Among 14 films with (001) faces, one with an ionisation energy of 5.1 eV, within 0.2 eV, was sought. The ionisation energy was calculated for one candidate at a time with VASP at the MS2 level. All structures had been relaxed previously, using PBEsol. The table below gives the band gap of each candidate, as obtained in earlier calculations.

| candidate | crystal structure | film | band gap (eV) |
|---|---|---|---|
| Si5Se2O8(001) | – | 9 Å, Se at the surface | 2.8 |
| LiF(001) | – | 10 Å, Li at the surface | 7.2 |
| MgS(001) | rock salt | 7.8 Å | 3.3 |
| Bi2Se3(001) | Pnma | 11.4 Å | 1.2 |
| Na2Li3F5(001) | – | 10 Å, Na at the surface | 5.9 |
| SiO2(001) | – | 9 Å, O at the surface | 4.0 |
| PbSe(001) | – | 9 Å, Pb at the surface | 0.9 |
| Mg2PbSe3(001) | – | 9 Å, Mg at the surface | 0.6 |
| Sr2PbSe3(001) | – | 9 Å, Sr at the surface | 1.3 |
| HfTiO4(001) | P2_1 | 5.0 Å | 2.9 |
| SnF2(001) | P4_12_12 | 12.4 Å | 3.5 |
| MgZnO2(001) | – | 11 Å, Zn at the surface | 1.5 |
| ZnO(001) | rock salt | 4.3 Å | 0.9 |
| Ba2PbSe3(001) | – | 9 Å, Ba at the surface | 1.4 |

Earlier results for films with (001) faces show that those with a larger band gap mostly have a higher ionisation energy. This is used to guide the choice of candidates.

The first candidate was MgS(001), for which an ionisation energy of 5.7 eV was obtained. Since the last result was too high, a candidate with a smaller band gap was taken. For Si5Se2O8(001) (2.8 eV), 6.7 eV was obtained. Contrary to the rule of thumb, the result for Si5Se2O8(001) departed from the target. The band gap alone is thus insufficient as a guide, and the search was continued. A result above the target was obtained, so Mg2PbSe3(001) was selected, having a smaller band gap of 0.6 eV. The calculation gave 5.1 eV. This crystal is therefore the one that was sought, and the search is ended.